Which of 13 crystals that contain oxygen has a mean nearest-neighbour distance of 2.1853 Å, within 0.0100 Å? The mean nearest-neighbour distance is calculated with PET-OMat-S+D3(BJ) in UPET 0.3.1, one candidate at a time.

Already available for all candidates is the mean atomic mass:

```
candidate          mean atomic mass (u)
Li3VO4 (Pmn2_1)                    17.0
ZrTiO4 (Pmn2_1)                    33.8
Sr2CdWO6 (Fm-3m)                   56.7
TaNb2BiO10 (Amm2)                  52.6
Li2TaSbO6 (R3)                     41.3
Hf2TiVO8 (Cm)                      48.6
ZrSnO4 (P-3m1)                     45.7
HfO2 (fluorite)                    70.2
LiTa2AgO6 (Cmmm)                   57.3
Zr2Al2O7 (C2/m)                    31.7
TaVO5 (P-1)                        44.6
Zn3CdO4 (Pmm2)                     46.6
ZrHf3O8 (C222)                     62.9
```

Earlier results show a pattern for crystals that contain oxygen. Those with a higher mean atomic mass mostly also have a larger mean nearest-neighbour distance, which guides the next pick.

The search starts with TaNb2BiO10, which gives 1.9087 Å.

That is too low, so a crystal with a higher mean atomic mass is next: HfO2, at 70.2 u. It gives 2.1852 Å.

This is the crystal that was sought, and the search ends.